So for ZnCd4SeS4 (Cm), we're looking for the strain along [010] under uniaxial stress where the minimum direct gap comes out at 0.99 eV, within 0.01 eV. The runs are PBEsol, done in GPAW 26.7.0. The choices are -2.4, -1.2, 0, +1.2 and +2.4 %. Those are the only settings we can run.

The first run is at 0 %, and it gives 0.92 eV. That's too low. One run doesn't tell us which way to go. So we try +1.2 % next. It gives 0.96 eV. The straight line through the last two results reaches the target near +2.1 %. So next is +2.4 %, the closest we have. That gives 0.99 eV. That is inside the tolerance. We end the search after three runs.